At which biaxial strain in the (0001) plane does the mean nearest-neighbour distance of Y2AlNiO6 (R-3) reach 1.9932 Å, within 0.0020 Å? Calculations with SevenNet-0 in SevenNet 0.13.0 answer this. Only the values -2, -1, 0, +1 and +2 % can be sampled in the calculations.

The starting point is -1 %. It gives 1.9720 Å. The value is too low at this point. We moved to 0 %, since stretching a crystal usually moves its atoms apart. The new value is 1.9807 Å. A straight line through the last two runs reaches the target at about +1.4 %. The nearest available setting is +1 %, which gives 1.9896 Å. The step went the right way. Going further, to +2 %, gives 1.9990 Å. None of the available settings fits. The target of 1.9932 Å lies between the results of the neighbouring settings +1 % and +2 %. Neither is close enough. The best is +1 %, which gives 1.9896 Å. By a straight line, the target would be reached at about +1.4 %.